In this search, the setting that changes is the biaxial strain in the (0001) plane, and the goal is a volume per atom of 11.054 Å³ for Zn3AlInO6 (R3m), within 0.020 Å³. All runs use PET-OMAD-S in UPET 0.3.1. Only the following settings can be computed: -3, -2, -1 and 0 %.

A first calculation at 0 % yields 11.464 Å³. With the current result too high, physics offers a clear hint: stretching a crystal usually gives it more volume. Following that hint, the search moves to -1 %, which gives 11.331 Å³. Drawing a straight line through the two most recent results points to about -3.1 %. We take the closest setting, -3 %, and get 11.065 Å³. With this, the target of 11.054 Å³ is met within the tolerance, and no further runs are needed.